## Search over biaxial strain in the (001) plane for a given mean nearest-neighbour distance of LaSb (rock salt)

The runs below seek the biaxial strain in the (001) plane at which LaSb (rock salt) has a mean nearest-neighbour distance of 3.235 Å, within 0.007 Å. All of them were carried out with r2SCAN in the unnamed plane-wave code. The settings available for runs are -3, -2, -1 and 0 %, and each run uses exactly one of them.

A first calculation at 0 % returns 3.282 Å. The value so far was too high, and since stretching a crystal usually moves its atoms apart, the search moved to -2 %, which gave 3.216 Å. According to a linear estimate based on the last two runs, the target is reached at about -1.4 %. The nearest available setting is -1 %, where the result is 3.249 Å. No available setting gives a result within the tolerance of the target. The two neighbouring settings -2 % and -1 % bracket 3.235 Å, and the closer of them, -1 %, gives 3.249 Å. A straight line between their results would reach the target at about -1.4 %.